The question addressed here is what biaxial strain in the (0001) plane gives Co3RhSi4 (R3) a mean nearest-neighbour distance of 2.319 Å, allowing a deviation of 0.001 Å. It is answered by calculations with MACE-MPA-0 in MACE. The setting may take the values 0, +0.8, +1.6 and +2.4 % and no others.

The value obtained at 0 %, the starting point, is 2.337 Å. The value from the first run, taken at an end of the range, was too high. Since the search cannot go further in that direction, it proceeds to +1.6 %, where the value is 2.326 Å. The last two runs, joined by a straight line, point to approximately +2.62 %. At +2.4 %, the closest available setting, the value is 2.319 Å. This value meets the target within the tolerance, and the search is therefore complete.